# Finding the strain along [001] under uniaxial stress that gives GaInN2 (Cm) a wanted volume per atom

At which strain along [001] under uniaxial stress does the volume per atom of GaInN2 (Cm) reach 13.24 Å³, within 0.01 Å³? To answer this, calculations with PBEsol in VASP are run at several settings. The settings available for the runs are limited to -4.5, -3, -1.5 and 0 %.

We begin at 0 %, where the calculation yields 13.33 Å³. The result up to this point is too high. It is known that stretching a crystal usually gives it more volume, so the setting has to be shifted accordingly, and with −3 % the calculation gives 13.16 Å³. Drawing a straight line through the two latest results, we expect the target near −1.6 %. We therefore run at −1.5 %, the closest setting available, and obtain 13.24 Å³. Since this is within the tolerance, no further runs are needed, and the search ends after three runs.